Target: a minimum direct gap of 7.9 eV, within 0.2 eV. Candidates: 10 films that contain beryllium. Each is calculated with r2SCAN in VASP, one at a time.

The table below lists the mean nearest-neighbour distance of each candidate from earlier calculations.

```
candidate	crystal structure	film	mean nearest-neighbour distance (Å)
BeF2(0001)	P3_121	10.4 Å	1.51
Zn2BeTeS2(010)	Imm2	7.8 Å	2.27
MgBeSe2(11-20)	P3m1	7.8 Å	2.27
BeCd4Te3Se2(010)	Cm	8.7 Å	2.53
MgBeHgS3(11-20)	P3m1	3.9 Å	2.20
ZnBeCdSe3(11-20)	P3m1	7.9 Å	2.34
BeS(10-10)	wurtzite	14.8 Å	2.07
Zn2BeSeS2(11-20)	P3m1	7.5 Å	2.20
MgBe2As2(11-20)	P-3m1	15.1 Å	2.35
BeO(001)	P4_2/mnm	13.4 Å	1.59
```

Earlier data on films that contain beryllium show a trend. A larger mean nearest-neighbour distance mostly comes with a smaller minimum direct gap.

A first calculation on BeS(10-10) gives 4.6 eV.

This is too low. A crystal with a smaller mean nearest-neighbour distance is next: BeO(001), with 1.59 Å. It gives 6.2 eV.

The value is below the target, so we pick a smaller mean nearest-neighbour distance. BeF2(0001) has 1.51 Å and gives 8.0 eV.

This crystal is the one that was looked for.